This search looks for the thickness of a film with (100) faces at which the work function of WO2 (rutile) equals 5.87 eV, with a tolerance of 0.02 eV. The calculations are done with WC in SIESTA. Only the settings 5, 7.5, 10 and 12.5 Å can be computed.

A first calculation at 10 Å yields 5.77 eV. This is too low, and one run does not show which direction to take. A second run at 7.5 Å gives 5.87 eV. The search ends here, after two runs. The result is within the tolerance.